**Search among crystals of space group Cm that contain arsenic for a crystal with a given band gap**

Among 14 crystals of space group Cm that contain arsenic, a crystal with a band gap of 0.50 eV, within 0.07 eV, was sought. Candidates were calculated one after another using GLLB-SC in GPAW. The geometries had been relaxed with a different method, PBE, prior to these calculations.

Values of mean atomic mass, available in advance for all candidates, are listed here.

| candidate | mean atomic mass (u) |
|---|---|
| AlGa5As6 | 69 |
| AlGa4As5 | 68 |
| Al2Ga2AsP3 | 45 |
| Ga2B3As2N3 | 36 |
| Al3GaIn2As6 | 69 |
| Ga6As5P | 69 |
| Al2AsP | 40 |
| AlGaIn2As4 | 78 |
| Ga3As2P | 65 |
| Al3In2As3P2 | 60 |
| Ga7InAs7P | 72 |
| B3SbAs2 | 51 |
| GaInAsP | 73 |
| AlB4SbAs4 | 49 |

Among crystals of space group Cm that contain arsenic, a higher mean atomic mass had mostly gone with a smaller band gap in earlier results, and the choice was guided by this.

Starting with AlGa5As6, the result was 0.85 eV.

Since the last result exceeded the target, AlGaIn2As4 was tried next, as its mean atomic mass of 78 u was higher. It gave 0.49 eV.

This crystal was accepted as the one sought, which ended the search.